The aim is the pressure that brings the minimum direct gap of Ba2TiSnO6 (Fm-3m) to 3.59 eV, within 0.01 eV. Calculations with r2SCAN in GPAW answer this. Runs exist for 0, 3, 6 and 9 GPa and for no other setting.

The first run, at 0 GPa, gives 3.44 eV. The first run, at the limit of the available settings, gave too low a value. Only the settings on one side are left, and 3 GPa is tried next: 3.52 eV. A straight line through the last two runs reaches the target at about 5.6 GPa. The nearest available setting, 6 GPa, gives 3.59 eV. This meets the target within tolerance, which ends the search.